## Search for a band gap target among crystals of space group P2/m that contain oxygen

Which of the 14 crystals of space group P2/m that contain oxygen has a band gap of 4.103 eV, to within 0.200 eV? Calculations with LAK in VASP 6.6.1 answer this, taking one candidate at a time. Structures: relaxed with PBE prior to these calculations.

The following table gives the known mean atomic mass of all candidates.

| candidate | mean atomic mass (u) |
|---|---|
| InCu2BiO4 | 64.36 |
| Nb3WO8 | 49.21 |
| GaInCu2O4 | 46.95 |
| GaInSnO5 | 47.91 |
| ScGaSnO5 | 39.17 |
| Sr4ZrHfO8 | 53.44 |
| ReWMoO9 | 50.83 |
| Mg7ZnO8 | 22.72 |
| ScInCu2O4 | 43.86 |
| AlInCu2O4 | 41.61 |
| Hf2TiTaO8 | 59.48 |
| Hf2TiVO8 | 48.65 |
| AlGaSnO5 | 36.93 |
| YScO3 | 36.37 |

Among crystals of space group P2/m that contain oxygen, a higher mean atomic mass has in earlier results mostly gone with a smaller band gap. The choice of candidates follows this rule.

Run 1: AlGaSnO5, 2.941 eV.

The result falls short of the target. The next candidate has a lower mean atomic mass: Mg7ZnO8 (22.72 u), giving 4.640 eV.

Since the value lies above the target, YScO3 is chosen for its higher mean atomic mass of 36.37 u. It yields 4.134 eV.

The tolerance is met, and this crystal is the one looked for. The search took three runs.